Data for crystals that contain bismuth: locating a given volume per atom

Calculations with PET-MAD-S 1.6 in UPET are used to find, among 13 crystals that contain bismuth, one whose volume per atom is 24.86 Å³ within 0.70 Å³. Candidates are taken one at a time.

The search is guided by the mean atomic mass, known for all candidates and given below.

```
candidate       structure  mean atomic mass (u)
AlGa2Cd3Bi3Te3         Cc                   126
Nb2AuBiO6            Pmm2                    69
Sr3BiN              Pm-3m                    97
BaPbBiSbS6             Cm                    87
In2BiSbTe4           C2/m                   134
Na3Bi            P6_3/mmc                    69
BiAs             wurtzite                   142
ZnInNiBi             P3m1                   112
AlGaBi2              P3m1                   129
ZnSiBiP               R3m                    83
KBiO2                R-3m                    70
ScBi            rock salt                   127
KSnBi              P6_3mc                   122
```

For crystals that contain bismuth, previous results indicate that the mean atomic mass and the volume per atom tend to rise together, a higher mean atomic mass mostly accompanying a larger volume per atom. The next candidate is chosen with this in mind.

The search starts with KBiO2, which gives 17.39 Å³. Since the result falls short of the target, Sr3BiN is chosen next for its higher mean atomic mass of 97 u. Its value is 28.46 Å³. A linear estimate based on the last two results puts the required mean atomic mass at about 88 u. The nearest candidate left is BaPbBiSbS6, with 87 u, and the calculation gives 26.59 Å³. The last two results, taken on a straight line, point to a mean atomic mass of about 78 u. Of those still untried, ZnSiBiP (83 u) lies closest, and it gives 24.46 Å³. This is the crystal sought, as its value is close enough to 24.86 Å³.